My question here is which of 11 crystals of space group P-4m2 reaches a band gap of 3.55 eV, with a tolerance of 0.06 eV. I answered it by calculating candidates one after another with SCAN+rVV10 in VASP 6.6.1.

I begin with the volume per atom of the candidates, known from earlier calculations and given in the table below.

```json
[
  {"candidate": "In3AsP2", "volume per atom (Å³)": 26.23},
  {"candidate": "In2BiSb", "volume per atom (Å³)": 36.02},
  {"candidate": "Al3CuAs2Te2", "volume per atom (Å³)": 24.66},
  {"candidate": "In2BiP", "volume per atom (Å³)": 30.84},
  {"candidate": "Al3CuP2Se2", "volume per atom (Å³)": 20.80},
  {"candidate": "GaBN2", "volume per atom (Å³)": 8.34},
  {"candidate": "In3AuSb2Te2", "volume per atom (Å³)": 33.25},
  {"candidate": "In3AgSb2Te2", "volume per atom (Å³)": 33.82},
  {"candidate": "Al3AsP2", "volume per atom (Å³)": 21.11},
  {"candidate": "Pb2SeS", "volume per atom (Å³)": 37.08},
  {"candidate": "ZnHgS2", "volume per atom (Å³)": 22.09}
]
```

Among crystals of space group P-4m2, a larger volume per atom has mostly gone together with a smaller band gap in earlier results, and I let this guide my choice. I began with Al3CuP2Se2, for which the band gap comes out as 1.16 eV. Since the value falls short of the target, the next candidate should have a smaller volume per atom. I chose GaBN2 (8.34 Å³) and obtained 3.57 eV. This crystal is the one sought, and two runs were enough to find it.